The aim was to identify, among 10 crystals of three elements, a crystal whose effective electron mass is 1.8 mₑ to within 0.1 mₑ, with each candidate calculated in turn by PBE in GPAW 26.7.0. Earlier calculations provide the band gap for every candidate, as summarized below.

| candidate | structure | band gap (eV) |
|---|---|---|
| CdPbSe2 | R-3m | 0.43 |
| ZrTiO4 | P4/nbm | 2.91 |
| NbBiO4 | Pmn2_1 | 3.27 |
| YIn2N3 | Immm | 0.33 |
| OsSnSe | Pmn2_1 | 0.60 |
| SiAs2O7 | P6_3/m | 2.90 |
| Al2HgS4 | I-4 | 2.04 |
| ZnSiS3 | R3c | 0.36 |
| AlInS3 | R-3 | 1.25 |
| Zn2SeS | P-4m2 | 1.50 |

The choice among the candidates is guided by earlier results for crystals of three elements, in which a larger band gap mostly came with a larger effective electron mass.

The first candidate is SiAs2O7, with a calculated effective electron mass of 0.6 mₑ. With the result below the target, we turned to NbBiO4, whose band gap of 3.27 eV is larger, and found 1.8 mₑ. As this value agrees with 1.8 mₑ within the tolerance, this is the crystal sought, and the search ends here.